Finding the pressure that gives ZrHf2N2 (R3m) a chosen mean nearest-neighbour distance

The question is which pressure gives ZrHf2N2 (R3m) a mean nearest-neighbour distance of 2.2064 Å, with a tolerance of 0.0010 Å. Runs with LDA in Quantum ESPRESSO settle it. The setting must come from the list 0, 2.5, 5 and 10 GPa, as these are the only values at which a run is possible.

We start the search at 5 GPa, which gives 2.2193 Å. So far the value is too high. Given that pressure usually brings the atoms closer together, the search turns to 10 GPa, where the calculation yields 2.2070 Å. This lies within the tolerance, and the search ends after two runs.